# On locating a prescribed formation energy among crystals that contain vanadium

A formation energy of −1.311 eV/atom, within 0.060 eV/atom, is to be found among 12 crystals that contain vanadium. Calculations with PBEsol in VASP are carried out for one candidate at a time.

Values of the mean nearest-neighbour distance are available from earlier calculations for all candidates and are summarised in the following table.

```
candidate         mean nearest-neighbour distance (Å)
V2MnGaO6 (R3)                                  1.9342
ZrVSe4 (Pc)                                    2.5228
VS2 (Pnnm)                                     2.3124
VNi2Si (Pmc2_1)                                2.3165
VHO2 (Cmcm)                                    1.5955
VPO3 (R3m)                                     1.7273
HfVSi2 (Pmmm)                                  2.6162
TiNbV2Si4 (Pmm2)                               2.5534
V2SbAsO8 (P1)                                  1.7903
Hf2Ta3V2C7 (R3m)                               2.1824
HfNb2V2N5 (R3m)                                2.1305
TiVC2 (P-4m2)                                  1.9560
```

Among crystals that contain vanadium, earlier results indicate that the formation energy is mostly higher where the mean nearest-neighbour distance is larger. The candidates are selected with this in mind.

The search begins with ZrVSe4, and its formation energy is found to be −0.854 eV/atom.

This result is too high, so a crystal with a smaller mean nearest-neighbour distance is taken next: VS2, with a mean nearest-neighbour distance of 2.3124 Å. It gives −0.875 eV/atom.

A crystal with a smaller mean nearest-neighbour distance is needed because the last value is too high. The choice falls on HfNb2V2N5 (mean nearest-neighbour distance 2.1305 Å), which gives −1.324 eV/atom.

This crystal meets the target of −1.311 eV/atom within the tolerance and is thus the one that was sought. The search required three runs.